Finding the pressure that gives NaMo2O4 (I4_1/amd) a wanted lattice parameter a

Using PBE in CP2K, we look for the pressure at which the lattice parameter a of NaMo2O4 (I4_1/amd) comes to 6.6567 Å, with a tolerance of 0.0070 Å. Our runs are limited to the settings 0, 3, 6 and 9 GPa.

The search starts at 0 GPa, where the result is 6.7917 Å. The current value is too high, and pressure usually shortens the lattice parameters. The next setting is therefore 3 GPa. It returns 6.7587 Å. The last change helps but falls short, so the next run goes further, to 6 GPa. It yields 6.7141 Å. From a linear estimate based on the last two runs, we expect the target near 9.9 GPa. We run at 9 GPa, the closest available setting, and obtain 6.6605 Å. Since the value is within the tolerance, the search ends.